# Selecting a crystal by mean nearest-neighbour distance from crystals of three elements

A mean nearest-neighbour distance of 2.5747 Å, within 0.0200 Å, is the target for a search among 9 crystals of three elements. The calculations use SevenNet-l3i5 in SevenNet, one candidate after another.

The table lists the known mean atomic mass of every candidate.

| candidate | mean atomic mass (u) |
|---|---|
| GaCu6Sn (Pmm2) | 71.21 |
| Cd2TeS (R3m) | 96.12 |
| ZnGa2Te4 (I-4) | 102.18 |
| Gd2TeO2 (I4/mmm) | 94.82 |
| MgTiN2 (P6_3/mmc) | 25.05 |
| SrGeO3 (cubic perovskite) | 41.65 |
| CdSiP2 (P-4m2) | 50.61 |
| Sc3In5N8 (Cmm2) | 51.31 |
| Cu2SnS3 (Cm) | 57.00 |

For crystals of three elements, earlier results link a higher mean atomic mass to a larger mean nearest-neighbour distance in most cases. The choice of the next candidate follows this trend.

The first candidate is Cd2TeS, with a mean nearest-neighbour distance of 2.6675 Å. The value is too high. With a lower mean atomic mass of 71.21 u, GaCu6Sn is next and gives 2.6011 Å. A linear estimate from the last two results points to a mean atomic mass of about 61.31 u. The closest remaining candidate is Cu2SnS3, at 57.00 u, which gives 2.3235 Å. The search ends without a match. From the results so far and the rule that guided the search, the wanted crystal should have a mean atomic mass between 57.00 u and 71.21 u, yet no untried candidate falls in that range. The closest result was 2.6011 Å, for GaCu6Sn.